## Selecting from crystals of the Cu3Au type by density

With PBE in VASP 6.6.1, the density of 8 crystals of the Cu3Au type is calculated in turn to find one within 0.30 g/cm³ of 6.53 g/cm³.

Each candidate comes with a known mean atomic mass, listed below.

| candidate | mean atomic mass (u) |
|---|---|
| ZnSe3 | 75.57 |
| MoSi3 | 45.05 |
| Ca3Co | 44.79 |
| Sc3H | 33.97 |
| HgOs3 | 192.82 |
| NaHf3 | 139.62 |
| VBe3 | 19.49 |
| Ca3Tc | 54.31 |

For crystals of the Cu3Au type, earlier results link a higher mean atomic mass to a higher density in most cases, which guides the choice of candidate.

1. For Ca3Tc, the first candidate, the density is 3.30 g/cm³.
2. Too low. Moving to a higher mean atomic mass, the next candidate is ZnSe3 (75.57 u), which yields 6.19 g/cm³.
3. The value is too low, so NaHf3 is tried next for its higher mean atomic mass of 139.62 u. It gives 10.25 g/cm³.

No untried candidate has a mean atomic mass between 75.57 u and 139.62 u, the range indicated by the results and the search rule. The search therefore ends without a hit. Of the crystals tried, ZnSe3 came closest, at 6.19 g/cm³.